The target is a density of 2.068 g/cm³ for MgC2 (rutile), with a tolerance of 0.004 g/cm³. The biaxial strain in the (110) plane is varied, and each setting is calculated with PBEsol in Quantum ESPRESSO. Only the values -0.8, 0, +0.8 and +1.6 % can be sampled in the calculations.

The first run, at +0.8 %, gives 2.097 g/cm³. The value so far is too high. We know that stretching a crystal usually lowers its density. The next run therefore used +1.6 %. It gave 2.068 g/cm³. The value is within the tolerance. No further runs are needed. The search took two runs.